We look for a crystal among 11 crystals that contain oxygen with a density of 4.2 g/cm³, to within 0.1 g/cm³. Each run covers one candidate, with AM05 in VASP.

For guidance, the table gives the mean atomic mass of every candidate, already known.

```
candidate	mean atomic mass (u)
WO2 (rutile)	72
Sr2TaAlO6 (Fm-3m)	48
ScFeBi2O6 (R3)	61
Na2VBiO6 (R3)	40
Li2ZrO3 (C2/c)	26
Sr2ZrTiO6 (Pmm2)	41
MgO2 (Pa-3)	19
ScAlCu2O4 (P-3m1)	33
BaNaTiBiO6 (F-43m)	51
CuScO2 (P6_3/mmc)	35
CoNiO2 (R-3m)	37
```

Among crystals that contain oxygen, a higher mean atomic mass has mostly gone with a higher density in earlier results, and the choice follows this.

Run 1, MgO2: 3.3 g/cm³. The value falls short, so we choose a higher mean atomic mass. Li2ZrO3, with 26 u, gives 4.2 g/cm³. That matches the target of 4.2 g/cm³, so this crystal is the one sought. The search ends after two runs.